The target is a uniaxial stress of 3.256 GPa for Si4SnC5 (R3m), within 0.700 GPa. The setting to vary is the strain along [0001] under uniaxial stress. Each run uses MACE-MPA-0 in MACE. The search is limited to the settings -1.6, -0.8, +0.8 and +1.6 %.

We start at −0.8 %. The result is −3.325 GPa.

The value so far is too low. We know that more stretching needs more tensile stress. The next setting is therefore +1.6 %. It gives 6.270 GPa.

From the last two runs, a straight line gives about +0.85 %. We take +0.8 %, the nearest setting. It returns 3.196 GPa.

The target of 3.256 GPa is met within the tolerance. The search stops here.